Which of 11 crystals of four elements has a longitudinal speed of sound of 6.42 km/s, within 0.10 km/s, is settled here by calculating the candidates one after another with PBEsol in the unnamed code. The table below lists the mean nearest-neighbour distance of each candidate, taken from earlier calculations.

```
candidate    structure  mean nearest-neighbour distance (Å)
Ti2RuMoN2         Imm2                               2.0614
Zr2HfTaN4        P-6m2                               2.2285
Mg2GaIn3O8        R-3m                               2.0451
Nb2CoNi2Si4       P3m1                               2.3464
NbIn2SbO8           Cm                               1.9586
FeCoRuGe         F-43m                               2.5105
MgTiGeO5          Amm2                               1.8820
La4Pt4Bi3Sb      P-43m                               2.9417
Th4As3PTe4       I-42m                               3.0505
Sc4Au4GeSn3      P-43m                               2.7372
ZnHgSeS           Pmm2                               2.4218
```

The choice of the next candidate draws on earlier results for crystals of four elements: there, a larger mean nearest-neighbour distance mostly accompanies a lower longitudinal speed of sound.

A first calculation for MgTiGeO5 yields 8.00 km/s.

Too high a result points to a larger mean nearest-neighbour distance, and Zr2HfTaN4, at 2.2285 Å, is calculated next, yielding 6.88 km/s.

Drawing a straight line through the last two results places the target near a mean nearest-neighbour distance of 2.3708 Å. The closest remaining candidate is Nb2CoNi2Si4, with 2.3464 Å, which yields 6.44 km/s.

With this result inside the tolerance, the search among crystals ends after three runs.